The task is to find which of 13 crystals of four elements reaches a density of 3.69 g/cm³ ±0.10 g/cm³. Candidates are run one by one with PBEsol in GPAW. The mean atomic mass is already known for each candidate:

| candidate | structure | mean atomic mass (u) |
|---|---|---|
| HfGeSn2As4 | Cm | 98.5 |
| Sc2V2CuPd | P4/mmm | 60.3 |
| CsAlSiO4 | Pna2_1 | 36.0 |
| TiSiAs2O | Cm | 48.4 |
| ScTaGe2Te2 | P4mm | 104.4 |
| Si4Ge3Pb2C3 | P3m1 | 65.1 |
| K2TeOF4 | Cmcm | 37.2 |
| Zn2CdTeSe2 | P3m1 | 88.1 |
| AlIn2Bi2P | I-4m2 | 117.6 |
| Cs2NaBiF6 | Fm-3m | 61.2 |
| ZnCdTeSe | P-4m2 | 96.1 |
| MgCd3Te2Se2 | Pm | 96.8 |
| Ba2ScTaO6 | Pmm2 | 59.7 |

Earlier results for crystals of four elements show that a higher mean atomic mass mostly goes with a higher density, which guides the choice here.

First up: Si4Ge3Pb2C3, giving 5.90 g/cm³. Since the value is too high, the next candidate is CsAlSiO4, whose mean atomic mass is lower (36.0 u). Result: 3.64 g/cm³. This crystal fits, so the search stops.